For ZrSnPb2O6 (R3m), which pressure gives a density of 8.95 g/cm³ within 0.02 g/cm³? Calculations with LDA in VASP decide. Restriction: the setting is limited to 0, 2.5, 5 and 7.5 GPa.

Run 1 (7.5 GPa): 9.06 g/cm³. The value so far is too high. Since pressure raises the density, the next setting is 2.5 GPa, on the side this indicates. It gives 8.80 g/cm³.

By a straight line through the last two points, the target lies at about 5.4 GPa. Next run at 5 GPa, the nearest possible setting, gives 8.94 g/cm³. This is close enough to the target, and the search ends here after three runs.